The aim is to find the biaxial strain in its plane at which the mean nearest-neighbour distance of HfTe2 (single layer) reaches 2.916 Å, to within 0.001 Å. This is answered with PBE calculations in the unnamed code. It should be borne in mind that the workflow permits runs at 0, +1, +2 and +3 % alone.

Starting at 0 % yields 2.901 Å.

It is known that stretching a crystal usually moves its atoms apart. With the present value too low, the search therefore moves to +1 %, which returns 2.908 Å.

Fitting a straight line to the last two results puts the target at roughly +2.1 %. The closest setting that can be used is +2 %, and it gives 2.916 Å.

This is within tolerance of the target, so the search ends here.